### Adjustment of share of Te replaced by Se to set the lattice parameter a of Cd2Pb3Te5 (C2/m)

This section determines, by SevenNet-0 calculations in SevenNet 0.13.0, the share of Te replaced by Se that brings the lattice parameter a of Cd2Pb3Te5 (C2/m) to 14.01 Å within 0.04 Å. The set of permitted settings is restricted to 0, 20, 60, 80 and 100 %.

Run 1: at 60 %, result 13.73 Å.

The value falls short of the target, and the direction of the dependence is not yet known. A second run at 0 % gives 14.16 Å.

A straight line through the last two runs reaches the target at about 21 %. The nearest available setting is 20 %, which gives 14.03 Å.

The result lies within the tolerance, so the search ends here.